Among 14 crystals of space group P3m1, we look for an elastic constant C33 of 250.31 GPa, with a tolerance of 10.00 GPa. The elastic constant C33 is calculated with SevenNet-l3i5 in SevenNet, one crystal after another.

Here are the volumes per atom of the candidates, from calculations done before.

| candidate | volume per atom (Å³) |
|---|---|
| AlBBiAs | 22.71 |
| CoCuAgIr | 13.96 |
| VGaC2 | 11.67 |
| TiMoC | 12.69 |
| ZnHgSe2 | 27.15 |
| Cu2BrCl | 21.39 |
| ZrNbC | 15.83 |
| CoNiCuIr | 12.26 |
| GaCuS2 | 19.29 |
| MnZnSO | 17.03 |
| Si7Ge4PbC4 | 16.70 |
| ZrMoCN | 11.86 |
| BaTiS3 | 23.90 |
| InAu2Pd | 18.66 |

Earlier results for crystals of space group P3m1 show that those with a larger volume per atom mostly have a lower elastic constant C33. This guides the choice of candidates. The first candidate is Cu2BrCl, and its elastic constant C33 comes out as 71.10 GPa. That falls short. A crystal with a smaller volume per atom is next, namely CoNiCuIr at 12.26 Å³, giving 248.76 GPa. This crystal meets the target of 250.31 GPa, so the search stops after two runs.